Which share of As replaced by P gives GaAlAs2 (Cm) the mean nearest-neighbour distance we want?

The task is to find the share of As replaced by P at which GaAlAs2 (Cm) has a mean nearest-neighbour distance of 2.363 Å, within 0.002 Å. I use r2SCAN in VASP for the calculations. You can choose among 0, 33.3, 50, 83.3 and 100 %, since these are the settings at which runs can be done.

My first run, at 33.3 %, gives 2.398 Å.
This is too high, and one run does not tell me which way to go. So I make a second run at 0 %, which gives 2.455 Å.
A straight line through the last two runs reaches the target at about 54 %. The nearest setting available is 50 %, and it gives 2.388 Å.
Drawing a straight line through the last two results, I expect the target near 69 %. I run the closest available setting, 83.3 %, and get 2.370 Å.
According to a linear estimate from the last two runs, about 96 % should hit the target. The nearest available choice is 100 %. It yields 2.364 Å.
Close enough: the search finishes here, after five runs in total.